### Matching a target formation energy within a set of crystals of space group Pn-3m

This section searches 13 crystals of space group Pn-3m for a formation energy of −0.28 eV/atom within 0.05 eV/atom. Each candidate is calculated in turn with PBE in GPAW. Earlier calculations give the volume per atom of each candidate, as the following table lists.

\begin{tabular}{lr}
\hline
candidate & volume per atom (Å³) \\
\hline
Ag2S & 26.9 \\
Hg3Bi2 & 36.0 \\
Zn3Bi2 & 28.5 \\
KNa3O2 & 16.9 \\
Au2S & 25.7 \\
Cu2S & 20.6 \\
Sn3Bi2 & 39.1 \\
Ag2O & 18.6 \\
Cd3Bi2 & 34.7 \\
Mg3Bi2 & 32.0 \\
In2S & 46.6 \\
Zr2HO3 & 11.0 \\
In2O & 22.4 \\
\hline
\end{tabular}

For crystals of space group Pn-3m, earlier results link a larger volume per atom to a mostly higher formation energy, and the search relies on this link.

We calculate Ag2S first and obtain −0.07 eV/atom.

The result is too high. A smaller volume per atom points to Au2S, with 25.7 Å³, and the calculation gives −0.07 eV/atom.

Since the result is too high, the next candidate has a smaller volume per atom. We choose In2O (22.4 Å³) and obtain −0.29 eV/atom.

This crystal is the one the search looks for, so it ends here.